Calculations with PET-MAD-S 1.6 in UPET are used to find the pressure at which the change in volume per atom of TaSbO5 (Cmcm) comes to -1.380 %, within 0.300 %. The choice of setting is confined to 1.5, 3, 4.5 and 6 GPa, as runs cannot be performed anywhere else.

A first run was made at 4.5 GPa, giving -5.288 %. The result is too low. Since one run does not show which way to go, a second run was made at 6 GPa, giving -7.088 %. According to a straight line through the last two points, the target lies at about 1.2 GPa. A run at the nearest setting, 1.5 GPa, yielded -1.580 %. As the target is reached within the tolerance, the search is stopped. Three runs were made in all.